At which pressure does the lattice parameter c of NiAgAsCl (R3m) reach 22.5376 Å, within 0.0040 Å? We answer this with PBEsol calculations in Quantum ESPRESSO. Runs can be performed at 0, 5, 10 and 20 GPa, but not at any intermediate setting.

We start at 0 GPa, which gives 22.5847 Å. The result so far is too high. Since pressure usually shortens the lattice parameters, we move to 10 GPa, which gives 22.5354 Å. This matches the target of 22.5376 Å within the tolerance, so the search ends. To hit 22.5376 Å exactly, interpolation suggests a setting of about 9.55 GPa.